# Setting the surface energy of VO2 (P4_2/mnm) by thickness of a film with (100) faces

Target: a surface energy of 1.238 J/m² for VO2 (P4_2/mnm), within 0.010 J/m². Setting: thickness of a film with (100) faces. Method: LDA in Quantum ESPRESSO. Runs can be done only at 4.5, 6.8, 9.1 and 11.3 Å, and at no other settings.

The first run, at 9.1 Å, gives 1.011 J/m². This is too low, and the right direction is not yet known. At 4.5 Å, the second run gives 1.240 J/m². This is close enough to 1.238 J/m², and the search ends.